# Search over biaxial strain in the (0001) plane for a target mean nearest-neighbour distance in MoSe2 (R3m)

The aim here is to find the biaxial strain in the (0001) plane at which MoSe2 (R3m) has a mean nearest-neighbour distance of 2.522 Å, within 0.001 Å. The mean nearest-neighbour distance was calculated with PBE+D3(BJ) in VASP. The setting can take only the values -1, 0, +1 and +2 %, and no other values were available for the calculations.

We started at 0 %, which gives 2.528 Å. At this point the value is too high. It is known that stretching a crystal usually moves its atoms apart. Following this, we chose −1 %, which gives 2.522 Å. That result lies within the tolerance, so the search stops after two runs.